At which pressure does the lattice parameter c of B2AsN (P-4m2) come to 4.21 Å, within 0.01 Å? This was determined from LDA calculations in VASP. Within this study, runs can be made at 0, 2, 4 and 8 GPa and at no other setting.

At 4 GPa, the initial calculation yields 4.23 Å.

At this stage the result was too high. It is known that pressure usually shortens the lattice parameters, so 8 GPa was chosen next, giving 4.21 Å.

This lies within the tolerance, and the search for 4.21 Å ended after two runs.